Goal: the biaxial strain in the (100) plane that brings the volume per atom of Si5Ge3C4 (Pm) to 14.015 Å³, within 0.040 Å³. Each run is a calculation with r2SCAN in GPAW. The setup allows runs at -2.4, -1.2, 0, +1.2 and +2.4 %, with no settings in between or beyond these.

Starting at 0 %, the calculation gives 13.633 Å³.
The value so far is too low. Since stretching a crystal usually gives it more volume, the next run moves to +1.2 %, which gives 13.822 Å³.
From the last two runs, a linear estimate gives +2.4 %. The closest setting available is +2.4 %, and it gives 13.996 Å³.
This meets the target of 14.015 Å³ within the tolerance, which ends the search.